The goal is the pressure at which NaI (rock salt) has a mean nearest-neighbour distance of 3.13 Å, to within 0.01 Å. Each run uses r2SCAN in VASP 6.6.1. Calculations can be done for 0, 1, 2, 3 and 4 GPa and for no other setting.

We start at 0 GPa and get 3.22 Å. Current value: too high. Because pressure usually brings the atoms closer together, we move to 2 GPa. Result: 3.13 Å. The target is 3.13 Å, and this result lies within the tolerance. We stop here.